We looked for a crystal with an ionisation energy of 5.18 eV, within 0.05 eV, among 12 films that contain mercury. Each candidate was calculated in turn with PBEsol in GPAW.

The mean nearest-neighbour distance of each candidate was known from earlier calculations and is listed in the following table.

```
candidate	crystal structure	film	mean nearest-neighbour distance (Å)
Cd2HgSeS2(11-20)	P3m1	8.4 Å	2.495
Zn2HgSe3(100)	Imm2	6.1 Å	2.433
Cd5HgTe3Se3(010)	Cm	20.0 Å	2.657
Zn5HgTe6(010)	Cm	13.0 Å	2.610
MgZnHgS3(11-20)	P3m1	4.0 Å	2.286
Zn2HgTe3(11-20)	P3m1	8.8 Å	2.620
Cd2HgSe2S(100)	Imm2	6.4 Å	2.546
ZnHgS2(11-20)	R3m	4.0 Å	2.305
ZnHgSeS(11-20)	P3m1	6.0 Å	2.377
CaHgF4(010)	Cmmm	11.1 Å	2.223
ZnCdHgTe3(11-20)	P3m1	4.5 Å	2.649
HgTe(11-20)	wurtzite	6.9 Å	2.765
```

In choosing among the candidates, use was made of earlier results for films that contain mercury: those with a larger mean nearest-neighbour distance had mostly shown a lower ionisation energy.

For ZnCdHgTe3(11-20), the first candidate, the ionisation energy was 5.25 eV. The result exceeded the target, and a candidate with a larger mean nearest-neighbour distance was chosen, Cd5HgTe3Se3(010) at 2.657 Å. This gave 5.25 eV. Too high a value led to HgTe(11-20), whose mean nearest-neighbour distance of 2.765 Å was larger. The calculation gave 5.17 eV. The crystal examined last was accordingly the one being looked for.